Task: among 14 crystals of space group P-6m2, find one with a Young's modulus of 606 GPa to within 20 GPa. Candidates are calculated one after another with PBEsol in the unnamed plane-wave code.

Each candidate's mean nearest-neighbour distance is known from previous calculations and listed below.

```
candidate  mean nearest-neighbour distance (Å)
Pt3Ru3W2                                  2.70
Zr2Ta2VN5                                 2.19
TiCo6W                                    2.44
Co3Ge2                                    2.30
Zr2TiNbN4                                 2.19
Co2SeS                                    2.33
TaNb2CN2                                  2.21
SrMgGe                                    2.92
Ni3Cu3Sn2                                 2.56
CuRu3                                     2.60
BaAlGe                                    2.86
Y5GaN6                                    2.25
Ta3W2N5                                   2.20
Ta3V2N5                                   2.14
```

Earlier work on crystals of space group P-6m2 suggests a rule of thumb: where the mean nearest-neighbour distance is larger, the Young's modulus is mostly lower. We follow it here.

Run 1 is TaNb2CN2, and the Young's modulus comes out as 511 GPa. Too low, so we chose Ta3V2N5, with a smaller mean nearest-neighbour distance of 2.14 Å. It gives 614 GPa. This one fits 606 GPa within the tolerance, so the search ends here after two runs.